A crystal with a set surface energy, sought among films with (110) faces that contain tellurium

We look among 11 films with (110) faces that contain tellurium for one with a surface energy of 0.273 J/m², within 0.030 J/m². The candidates are calculated one after the other with PET-OMat-S, using UPET.

The table below lists the mean nearest-neighbour distance of each candidate, taken from earlier calculations.

| candidate | crystal structure | film | mean nearest-neighbour distance (Å) |
|---|---|---|---|
| ReMoTe2S2(110) | Imm2 | 5.0 Å | 2.48 |
| Pb2TeS(110) | P4/mmm | 12.6 Å | 2.91 |
| CdTe(110) | zinc blende | 4.7 Å | 2.79 |
| LiInTe2(110) | I-42d | 11.5 Å | 2.76 |
| MgZnTe2(110) | Pmc2_1 | 7.8 Å | 2.65 |
| TiRuTe(110) | half-Heusler | 10.7 Å | 2.56 |
| NbTe4(110) | P4/mcc | 14.0 Å | 2.87 |
| MnCrTe2(110) | P4/mmm | 11.5 Å | 2.82 |
| HfGeTe4(110) | Cmc2_1 | 11.5 Å | 2.75 |
| FeTe2(110) | Pnnm | 11.9 Å | 2.54 |
| Pb5TeS4(110) | I4/m | 20.1 Å | 2.85 |

Among films with (110) faces that contain tellurium, a larger mean nearest-neighbour distance has mostly gone together with a lower surface energy in earlier results, and this is used to choose among the candidates.

1. Starting with Pb2TeS(110), we obtain a surface energy of 0.033 J/m².
2. As the result lies below the target, the next choice is MnCrTe2(110), with a smaller mean nearest-neighbour distance of 2.82 Å. It gives 0.263 J/m².

Since this agrees with 0.273 J/m², the crystal sought has been found, after two runs.